We searched for the biaxial strain in the (100) plane that brings the density of Ir3RuO8 (Immm) to 10.831 g/cm³ within 0.020 g/cm³, using PET-MAD-S 1.6 in UPET. The possible settings are -3, -2, -1 and 0 %, and no others.

First result: 10.534 g/cm³, at 0 %. The value so far is too low. Since stretching a crystal usually lowers its density, the next setting is -1 %, which gives 10.680 g/cm³. A linear estimate from the last two runs puts the target at about -2.0 %, so we run the closest setting, -2 %, and get 10.832 g/cm³. The target, 10.831 g/cm³, is met within tolerance, and the search ends.

All runs, in the order made:

| strain (%) | density (g/cm³) |
|---|---|
| 0 | 10.534 |
| -1 | 10.680 |
| -2 | 10.832 |